For ScGa3N4 (P-6m2), we look for the pressure giving a density of 5.83 g/cm³, accepting results within 0.01 g/cm³. The calculations use LDA in SIESTA 5.4.2. Runs are possible at 0, 1.5, 3, 4.5 and 6 GPa and at no other setting.

The search begins with a run at 3 GPa. The result is 5.75 g/cm³. At this point the result is too low. It is known that pressure raises the density, so the search moves to 4.5 GPa, obtaining 5.79 g/cm³.

The last two runs, joined by a straight line, point to about 6.0 GPa. Running at the nearest available setting, 6 GPa, gives 5.83 g/cm³. This meets the target of 5.83 g/cm³ within the tolerance, which concludes the search.